The question here is simple: which pressure gives Sr2HfSnO6 (P4/mmm) a volume per atom of 13.06 Å³, to within 0.10 Å³? We answer it step by step with PBE calculations in VASP. Each calculation has to use one of the settings listed here: 0, 4, 8 and 16 GPa.

Starting at 8 GPa, we obtain 13.39 Å³. At the moment the value is too high. It helps to recall that pressure lowers the volume per atom. Following this, we choose 16 GPa, and the result is 12.88 Å³. The settings 8 GPa and 16 GPa are neighbours, and the target of 13.06 Å³ lies between their results, but neither result is within the tolerance. The closest is 16 GPa, with 12.88 Å³. A straight line between the two results would reach the target at about 13.2 GPa.